### Locating the wanted mean nearest-neighbour distance among crystals of space group Imma

Goal: a mean nearest-neighbour distance of 2.4976 Å, within 0.0300 Å, among 10 crystals of space group Imma. One candidate per run, calculated with PBEsol in VASP.

The mean atomic mass of each candidate is already known:

```
candidate  mean atomic mass (u)
InCu                         89
RbHg2                       162
Na2CrPdF7                    31
WO3                          58
InAg                        111
CuAgHg                      124
SiGeSn                       73
InAu                        156
HfSnSe4                     102
ZrTi3N4                      36
```

For crystals of space group Imma, the mean nearest-neighbour distance is mostly larger where the mean atomic mass is higher, according to earlier results. The next candidate is chosen on this basis.

1. The search starts with InCu, whose mean nearest-neighbour distance comes out as 2.6055 Å.
2. Next, with a lower mean atomic mass: SiGeSn (73 u), giving 2.4901 Å.

With this crystal the target 2.4976 Å is met, and the search ends after two runs.